We want the biaxial strain in the (001) plane at which the density of states near the Fermi level of TaV2 (cubic Laves) reaches 1.035 states/eV per atom, within 0.010 states/eV per atom, and we find it with PBEsol calculations in Quantum ESPRESSO 7.5. We can only run calculations at -4.5, -3, -1.5 and 0 %, so those are the settings we have to work with.

We begin with -3 %, which gives 1.123 states/eV per atom.
We need a lower value but can't tell the direction from one run, so we check 0 %. It gives 1.292 states/eV per atom.
The linear estimate from the last two runs puts the target at about -4.6 %. So we go to -4.5 %, the nearest setting we have, which gives 1.040 states/eV per atom.
That is within the tolerance, so we stop here after three runs.